### Finding the biaxial strain in the (100) plane that gives NiPdSiGe (P4mm) a target in-plane stress

For NiPdSiGe (P4mm), we look for the biaxial strain in the (100) plane at which the in-plane stress comes to −2.722 GPa within 0.200 GPa. All runs use PBEsol and are done in VASP 6.6.1. Runs can be done at -1.6, -0.8, +0.8 and +1.6 %, but not at any setting in between or beyond.

A first calculation at +1.6 % yields 1.295 GPa. The current result is too high. Given that more stretching needs more tensile stress, the setting −0.8 % is the sensible next step, and it yields −0.863 GPa.

The change helped, just not enough, so we push on to −1.6 %. The result there is −2.751 GPa. This lies within the tolerance, and we stop here after three runs. Between the runs, an interpolated estimate for exactly −2.722 GPa is about −1.588 %.

Here is the full list of runs, kept in the order in which we made them.

| strain (%) | in-plane stress (GPa) |
|---|---|
| 1.6 | 1.295 |
| −0.8 | −0.863 |
| −1.6 | −2.751 |